Aim: find the pressure at which Mn (Fmmm) has a density of states near the Fermi level of 1.683 states/eV per atom, within 0.005 states/eV per atom. Method: PBE, run in Quantum ESPRESSO. No setting other than 0, 5, 10, 15 and 20 GPa can be run.

The search begins at 0 GPa, which gives 1.630 states/eV per atom. Since the first run sat at the edge of the available settings and its value was too low, the remaining settings all lie on one side. Of these, 10 GPa is tried next and gives 1.670 states/eV per atom. The last two runs, joined by a straight line, point to about 13.3 GPa. The run is made at 15 GPa, the nearest setting, and gives 1.693 states/eV per atom. Closest result: 15 GPa, at 1.693 states/eV per atom. It is still outside the tolerance. The target of 1.683 states/eV per atom falls between the results for the neighbouring settings 10 GPa and 15 GPa, and a straight line between them reaches it at about 12.8 GPa. No setting fits.